**Search over strain along [0001] under uniaxial stress for a target minimum direct gap of MgZnSeS (P3m1)**

The task is to find the strain along [0001] under uniaxial stress at which the minimum direct gap of MgZnSeS (P3m1) reaches 3.402 eV, within 0.005 eV. This is determined by calculations with GLLB-SC in GPAW. All calculations used geometries relaxed beforehand with PBEsol. Runs are limited to -0.8, 0, +0.8 and +1.6 %.

The first run, at 0 %, gives 3.439 eV. Too high. With a single point the direction is undetermined, so +0.8 % is tried next and gives 3.404 eV. This is within the tolerance, and the search ends.